For Ba3N (P6_3/mcm), the strain along [0001] under uniaxial stress is sought at which its volume per atom comes to 45.93 Å³, within 0.04 Å³, by means of PET-OMat-S calculations performed with UPET 0.3.1. Calculations are available only at -1, -0.5, 0, +0.5 and +1 %, so the answer can be given only in terms of these settings.

At 0 %, the initial run produces 45.69 Å³. The present value is too low. Given that stretching a crystal usually gives it more volume, the appropriate step is towards +0.5 %, and the run at that setting returned 45.92 Å³. No further calculation is required, as this result already lies within the tolerance.